Among 10 crystals that contain tin, a crystal is sought whose maximum zone-centre phonon frequency without LO shift is 683.0 cm⁻¹, to within 10.0 cm⁻¹. For this purpose the maximum zone-centre phonon frequency without LO shift is calculated candidate by candidate with MACE-MPA-0 using MACE. Values of the mean atomic mass, known beforehand for every candidate, are collected in the following table.

```
candidate   structure  mean atomic mass (u)
Ge2SnPb3C2       Pmm2                113.70
Hf2SnPb3O9       P3m1                 82.75
Zr6AlSnC2       Fm-3m                 71.71
GeSnC3            R3m                 45.47
SrTi2SnO6      P4/mmm                 39.81
HfSnPbC          P3m1                129.10
Cr2FeSnC       P4/mmm                 58.11
Ni3Cu3Sn2         R3m                 75.52
CaZrSnPbO6      F-43m                 55.32
HfZn4SnO8        P2/m                 49.05
```

Among crystals that contain tin, earlier results indicate that the maximum zone-centre phonon frequency without LO shift is mostly lower where the mean atomic mass is higher. The candidates are selected with this in mind. A value of 401.2 cm⁻¹ results for Ge2SnPb3C2, the first candidate. To raise the result, a crystal with a lower mean atomic mass is required, and Zr6AlSnC2, with 71.71 u, is selected. It gives 409.8 cm⁻¹. This result is too low, so a crystal with a lower mean atomic mass is taken next: SrTi2SnO6, with a mean atomic mass of 39.81 u. It gives 684.4 cm⁻¹. Since this value lies within the tolerance, the crystal is identified as the one that was sought, three runs having been made in all.